Finding the biaxial strain in the (010) plane that gives HfTiN (Cmmm) its desired density

The aim here is to find the biaxial strain in the (010) plane at which HfTiN (Cmmm) attains a density of 9.79 g/cm³, to within 0.02 g/cm³. The answer comes from calculations with PET-OMat-S, run in UPET. Within this study, a crystal can be computed at -3, -2, -1 and 0 % only.

An initial run is made at 0 %, and it gives 9.54 g/cm³.

It is well established that stretching a crystal usually lowers its density. As the current result was too low, the setting −2 % was the sensible next choice, and it returned 9.80 g/cm³.

The result falls within the tolerance, which concludes the search.